Among 8 crystals of space group C2/m, we searched for one with a Fermi velocity of 10.4 ×10⁵ m/s to within 0.3 ×10⁵ m/s. Each candidate was calculated in turn with WC as implemented in FLEUR. The geometries come from an earlier relaxation with PBEsol.

The candidates and their known mean atomic mass are listed below.

```
candidate  mean atomic mass (u)
InSb                     118.29
CuSn3                    104.92
Hg3Sn                    180.12
In3Sn                    115.79
Ti2SiGe                   49.11
Mn2PdPt                  102.84
FeCo2Pd                   70.03
NiCu2Pt                   95.22
```

For crystals of space group C2/m, earlier results indicate that the Fermi velocity is mostly higher where the mean atomic mass is higher. The choice of candidates follows this trend. The first calculation, for Ti2SiGe, gave 3.6 ×10⁵ m/s. To raise the result, the next candidate needed a higher mean atomic mass. In3Sn, with 115.79 u, gave 10.4 ×10⁵ m/s. It is therefore the crystal that was looked for. The search required two runs.